## Determination of the thickness of a film with (001) faces that yields a target ionisation energy in Na3SbSe4 (I-43m)

This study seeks the thickness of a film with (001) faces that brings the ionisation energy of Na3SbSe4 (I-43m) to 5.71 eV, within 0.02 eV, by means of PBE calculations with VASP 6.6.1. The geometries used here were obtained from an earlier relaxation with PBEsol. Runs could be performed exclusively at 7.4, 11.1, 14.8 and 18.5 Å, and no intermediate settings were considered.

A first calculation is made at 14.8 Å, giving 5.65 eV.
The value lies below the target. To establish the direction of change, a second run at 11.1 Å is made, giving 5.72 eV.
The result agrees with the target of 5.71 eV within the tolerance, which concludes the search.